To identify the biaxial strain in the (0001) plane giving an in-plane stress of 3.099 GPa (tolerance 0.800 GPa) for MoSeS (P3m1), we performed PBE+D3(BJ) calculations in VASP 6.6.1 at several settings. Runs are available at -3, -1.5, +1.5 and +3 % and at no other settings.

The initial setting of −3 % results in −8.337 GPa.
Given that more stretching needs more tensile stress, and that the value found so far is too low, the search continues at −1.5 %. The result there is −3.900 GPa.
A straight line through the last two runs reaches the target at about +0.9 %. The nearest available setting is +1.5 %, which gives 3.620 GPa.
With the target of 3.099 GPa now matched within the tolerance, the search ends after three runs.